**Identifying a crystal with a prescribed mean nearest-neighbour distance among crystals of space group P3m1 that contain carbon**

The aim is to identify which of 12 crystals of space group P3m1 that contain carbon has a mean nearest-neighbour distance of 2.137 Å, to within 0.010 Å. The mean nearest-neighbour distance is calculated with PBEsol in VASP, one candidate at a time.

Each candidate is listed below together with its mean atomic mass, which is already known.

```
candidate	mean atomic mass (u)
Ta3VC2	103.0
Si5Ge3C4	33.9
TaNb3CN3	64.2
Si3Sn2C3	44.7
Hf2WCN2	96.8
V4MoAs4C	61.1
Ta2CN	97.0
Al5Ga5P2C6	34.3
NbW2C3	82.8
Si7C5	21.4
Ti2Si3C5	24.0
GeSnC2	53.8
```

For crystals of space group P3m1 that contain carbon, previous results suggest that the mean atomic mass and the mean nearest-neighbour distance tend to rise together: those with a higher mean atomic mass mostly have a larger mean nearest-neighbour distance. This serves as a guide in the present search.

As the first candidate, GeSnC2 is calculated, yielding a mean nearest-neighbour distance of 1.965 Å.

This value is too low, so a crystal with a higher mean atomic mass is considered next: NbW2C3, whose mean atomic mass is 82.8 u. It gives 2.003 Å.

To raise the result, a candidate with a higher mean atomic mass is selected, namely Ta3VC2 (103.0 u). It yields 2.132 Å.

With this result, the crystal sought has been found, the target of 2.137 Å having been met after three runs.